### Locating a target mean nearest-neighbour distance for CoNi2RuSi8 (Cm) by scanning the strain along [100] under uniaxial stress

At which strain along [100] under uniaxial stress does CoNi2RuSi8 (Cm) attain a mean nearest-neighbour distance of 2.3188 Å, within 0.0005 Å? PBEsol calculations in Quantum ESPRESSO address this. The accessible settings are limited to 0, +1, +2 and +3 %.

At 0 %, the initial calculation yields 2.3143 Å. Physical reasoning sets the next step: stretching a crystal usually moves its atoms apart. As the value is too low, the search continues at +1 % and obtains 2.3186 Å. Since this matches the target of 2.3188 Å within the tolerance, no further runs are needed.